The task is to find the biaxial strain in the (001) plane at which SrZrO3 (I4/mcm) has a strain normal to the plane of 0.55 %, to within 0.10 %. The strain normal to the plane is calculated with rigid-ion Morse in LAMMPS. Calculations can only be carried out at the following settings: -2.4, -1.2, +1.2 and +2.4 %.

A first run is made at +2.4 %, and it gives -0.88 %. It is known that a crystal that is stretched in a plane usually gets thinner across it. Since the value so far is too low, this points the search toward +1.2 %, and that setting gives -0.46 %. A linear estimate based on the last two runs gives about -1.7 %. Running at the nearest setting, -1.2 %, yields 0.51 %. This meets the target of 0.55 % within the tolerance, and the search ends.